# Finding the pressure at which LiBr (rock salt) reaches a given volume per atom

The task is to find the pressure that brings the volume per atom of LiBr (rock salt) to 18.33 Å³, within 0.30 Å³. Each run is a calculation with PBE in CP2K. Only the settings 0, 5, 10 and 15 GPa can be computed. Values between them are not available.

We begin at 0 GPa. The result is 20.87 Å³. The current value is too high. We recall that pressure lowers the volume per atom. This points to 5 GPa as the next setting, and the calculation gives 18.13 Å³.

This lies within the tolerance of the target, so the search ends. An interpolation between the runs places the exact value of 18.33 Å³ at about 4.64 GPa.